For Sc3Al2GaN6 (Cm) I wanted the share of N replaced by O at which the lattice parameter a reaches 11.223 Å, within 0.020 Å. I searched for it with r2SCAN calculations in VASP. The settings are limited to 0, 5.56, 8.33 and 16.67 %, so any run has to use one of them.

I began with a run at 0 % and got 11.395 Å. The first run, made at the limit of the available settings, produced a value that was too high. All remaining candidates therefore lay on one side of it, and of these I took 8.33 %, which gave 11.219 Å. Since this lies within the tolerance, no further runs were needed. The search took two runs in total.